Bi2SeO2 (I4/mmm): the share of Bi replaced by Sc at which a target lattice parameter a is reached

The question is at which share of Bi replaced by Sc the lattice parameter a of Bi2SeO2 (I4/mmm) reaches 3.705 Å, within 0.010 Å. It is answered by SevenNet-0 calculations in SevenNet 0.13.0. No settings other than 0, 25, 50, 75 and 100 % are accessible for the runs.

A first run at 25 % gives 3.864 Å.

The result is too high, and the direction cannot be told from a single run. At 75 %, 3.705 Å is then found. Since the tolerance is satisfied, the search stops at this point, after two runs.